The biaxial strain in the (0001) plane that gives FeGe (P6/mmm) a chosen density

This search looks for the biaxial strain in the (0001) plane that brings the density of FeGe (P6/mmm) to 7.16 g/cm³. A deviation of up to 0.02 g/cm³ is accepted. All runs use PBE in VASP. Only the settings 0, +1, +2 and +3 % were available for the runs.

A first calculation at 0 % returns 7.42 g/cm³. The value obtained so far is too high. Since stretching a crystal usually lowers its density, the search moves to +1 %. This run gives 7.31 g/cm³.

The last two runs suggest, on a straight line, a setting of about +2.4 %. The closest available choice is +2 %, which gives 7.22 g/cm³. A linear estimate from the last two points puts the target near +2.7 %. We run at +3 %, the closest setting available. The result is 7.13 g/cm³. The settings +2 % and +3 % are neighbours, and their results bracket the target of 7.16 g/cm³. Both results miss the tolerance. The closest result, 7.13 g/cm³, comes from +3 %. Interpolating linearly between the two gives an estimate of about +2.7 %.